Find the share of In replaced by Al for which the lattice parameter a of GaIn3P4 (P-43m) is 5.5175 Å, to within 0.0100 Å. The lattice parameter a comes from CHGNet 0.3.0 calculations in the chgnet package. The available settings are 0, 33.3, 66.7 and 100 %. There are no runs at any other setting.

Starting point: 66.7 %, which gives 5.5932 Å. That is too high, and one run does not tell us which way to go. So a second run at 0 %: it gives 5.8049 Å.

A linear estimate from the last two runs gives about 91 %. The closest available setting is 100 %, and it gives 5.5123 Å. That is close enough to 5.5175 Å, within the tolerance, so the search ends after three runs.

For reference, the runs just described, in the order they were carried out:

```
share replaced (%)   a (Å)
66.7                5.5932
0                   5.8049
100                 5.5123
```